The question considered here is which of 14 crystals that contain germanium has a minimum direct gap of 3.28 eV, within 0.20 eV. The minimum direct gap is calculated for one candidate at a time with G0W0@PBE in VASP. All structures used here were first relaxed with PBE.

The following table gives the mean atomic mass of every candidate, which is available beforehand:

\begin{tabular}{lrr}
\hline
candidate & structure & mean atomic mass (u) \\
\hline
GeSnS2 & R3m & 64 \\
SiGe & Pmna & 50 \\
Si3GeO8 & P2/m & 24 \\
ZrGeO4 & P-4m2 & 38 \\
GeO2 & Pbcn & 35 \\
GeO2 & P3\_121 & 35 \\
GeO2 & P6\_222 & 35 \\
SiGe & P3m1 & 50 \\
Si3Ge2C5 & P3m1 & 29 \\
Si2Ge3Sn & I-4m2 & 65 \\
Hf2NiPtGe2 & P-4m2 & 126 \\
MoGePbO6 & P312 & 52 \\
Si3Ge5 & P3m1 & 56 \\
MgGeN2 & R-3m & 31 \\
\hline
\end{tabular}

Earlier results for crystals that contain germanium show that those with a higher mean atomic mass mostly have a smaller minimum direct gap. This guides the choice of candidates.

1. For MoGePbO6, the first candidate, the calculation yields 2.10 eV.
2. This is too low, so a crystal with a lower mean atomic mass is taken next: GeO2 (Pbcn), whose mean atomic mass is 35 u. It gives 3.20 eV.

The calculation for GeO2 (Pbcn) gives 3.20 eV, which satisfies the target of 3.28 eV. In all, two runs were made.